# Protocol: selecting one of the films with (010) faces that contain molybdenum by its work function

The question is which of 12 films with (010) faces that contain molybdenum has a work function of 4.61 eV, within 0.03 eV. I calculate the work function for one candidate at a time with PBEsol in the unnamed code.

Known values of the mean nearest-neighbour distance, from earlier calculations, for each candidate:

```
candidate,crystal structure,film,mean nearest-neighbour distance (Å)
TaV2MoC4(010),C2/m,6.0 Å,1.9968
W2MoSi5Ge(010),Cm,6.8 Å,2.5417
TaWMoP3(010),Amm2,8.1 Å,2.4270
WMo4C5(010),Amm2,21.7 Å,2.1539
WMoSi3Ge(010),Amm2,6.8 Å,2.5419
W3Mo(010),Cmmm,6.7 Å,2.6675
HfMoAs2(010),Imm2,7.1 Å,2.5750
TiCoMo(010),Ima2,11.7 Å,2.4385
W4Mo(010),Fmmm,6.7 Å,2.6641
TiNi2Pt2Mo(010),Cm,8.2 Å,2.5058
VWMo3C5(010),–,"14 Å, V at the surface",2.1172
Ta2Mo2AsP3(010),Cm,6.6 Å,2.4315
```

For films with (010) faces that contain molybdenum, earlier results show the mean nearest-neighbour distance and the work function mostly rising together: a larger mean nearest-neighbour distance, a larger work function. I choose the candidates with this in mind.

I start with W4Mo(010). Its work function comes out as 4.94 eV.

With the result above the target, I go to a smaller mean nearest-neighbour distance and calculate TiCoMo(010) (2.4385 Å). It gives 3.77 eV.

I estimate with a straight line through the last two results that the target lies at a mean nearest-neighbour distance of about 2.6005 Å. The nearest remaining candidate, HfMoAs2(010) (2.5750 Å), gives 4.46 eV.

Outcome: no crystal found. The window for the mean nearest-neighbour distance set by the results and the search rule runs from 2.5750 Å to 2.6641 Å, and I have no untried candidate inside it. Closest result: HfMoAs2(010), 4.46 eV.